Using G0W0@PBE in VASP 6.6.1, we search for the strain along [001] under uniaxial stress that gives RbNbO3 (Amm2) a minimum direct gap of 4.0 eV, within a tolerance of 0.1 eV. The crystal structures had been relaxed beforehand, using PBEsol. Calculations can be done at -2.4, -1.2, 0, +1.2 and +2.4 % and at no other settings.

We start at 0 % and get 4.4 eV.

The value is too high, and one run alone does not show the direction, so we add a run at −2.4 %. Result: 4.0 eV. That meets the target, so we stop after two runs.